**Sr2Pd3PtAs4 (Cm): finding the biaxial strain in the (001) plane that gives a chosen mean nearest-neighbour distance**

This section determines the biaxial strain in the (001) plane at which Sr2Pd3PtAs4 (Cm) attains a mean nearest-neighbour distance of 2.675 Å, with a tolerance of 0.002 Å. All runs use PBE in VASP. Only the settings -2.4, -1.2, 0, +1.2 and +2.4 % can be computed.

At 0 %, the calculation yields 2.683 Å. At this stage the value is too high. Because stretching a crystal usually moves its atoms apart, the search moves to -2.4 %. The result is 2.654 Å. A linear estimate from the last two runs puts the target near -0.7 %. We run at -1.2 %, the closest available setting, and obtain 2.674 Å. With this result the target is met within the tolerance. In total the search took three runs.